The aim was to find the share of Si replaced by Ge for which the density of Si (I4/mmm) equals 2.19 g/cm³ to within 0.10 g/cm³. To this end, Tersoff calculations were run with LAMMPS 22 Jul 2025. No runs can be carried out except at 0, 25, 62.5, 87.5 and 100 %.

A first calculation was made at 62.5 %, yielding 4.04 g/cm³. The first value lies above the target. To establish which way to proceed, a second run was carried out at 0 %. The result was 2.19 g/cm³. This lies within the tolerance, and the search is ended.